Search for a target volume per atom among crystals that contain sulfur

The search seeks, among 10 crystals that contain sulfur, one with a volume per atom of 25.38 Å³ to within 0.50 Å³, calculating each candidate in turn with SevenNet-0 in SevenNet. For each candidate the mean atomic mass is known beforehand:

```json
[
  {"candidate": "Al2Tl2SO3 (R-3m)", "mean atomic mass (u)": 67.8},
  {"candidate": "Pd4SeS7 (R3)", "mean atomic mass (u)": 60.8},
  {"candidate": "Hg5Se2S3 (Cm)", "mean atomic mass (u)": 125.7},
  {"candidate": "NaGdSeS (R3m)", "mean atomic mass (u)": 72.8},
  {"candidate": "Hg2SeS (Cm)", "mean atomic mass (u)": 128.1},
  {"candidate": "Zn5Cd3Se3S5 (Cm)", "mean atomic mass (u)": 66.3},
  {"candidate": "NbSO (Cmmm)", "mean atomic mass (u)": 47.0},
  {"candidate": "Sr6CSN2 (P4/mmm)", "mean atomic mass (u)": 59.8},
  {"candidate": "PbS (wurtzite)", "mean atomic mass (u)": 119.6},
  {"candidate": "LiHS (Pmc2_1)", "mean atomic mass (u)": 13.3}
]
```

Candidates are selected according to a trend among crystals that contain sulfur: earlier results show that a higher mean atomic mass mostly goes with a larger volume per atom.

Calculation begins with PbS, whose volume per atom is 33.53 Å³. Too high, so the search turns to a lower mean atomic mass, choosing Al2Tl2SO3 (67.8 u), which gives 20.01 Å³. To raise the result, NaGdSeS, with a higher mean atomic mass of 72.8 u, is calculated next: 25.12 Å³. This crystal is therefore the one sought, and the search ends.